Among 10 crystals of three elements, we seek one whose minimum direct gap equals 1.32 eV within 0.10 eV, evaluating the candidates one after another with HSE06 in VASP. The crystal structures used here had been relaxed beforehand with a different method, r2SCAN. Each candidate's mean atomic mass, already known, appears in the table below.

| candidate | mean atomic mass (u) |
|---|---|
| In3AsP2 (P3m1) | 80.2 |
| NaCoO2 (R-3m) | 28.5 |
| ScInO3 (R3m) | 41.6 |
| Ag3AsO3 (R3c) | 63.8 |
| AlGa4P5 (R3m) | 46.1 |
| SrMg2N2 (P-3m1) | 32.8 |
| SrCu2O2 (I4_1/amd) | 49.3 |
| Al2GaSb3 (P3m1) | 81.5 |
| YNbO4 (P-4m2) | 41.0 |
| Sc2Hg3Sb4 (P-43m) | 131.0 |

Previous results for crystals of three elements suggest that their minimum direct gap mostly falls as the mean atomic mass rises, being smaller where the mean atomic mass is higher. This relation guided which candidates were tried.

The first calculation, for NaCoO2, yields 4.22 eV. With the result too high, the search moves to Sc2Hg3Sb4, whose mean atomic mass of 131.0 u is higher, and obtains 1.12 eV. To raise the result, we choose a crystal with a lower mean atomic mass, Al2GaSb3 at 81.5 u, which gives 1.25 eV. Its value matches the target of 1.32 eV within the tolerance, so this crystal is the one the search was looking for.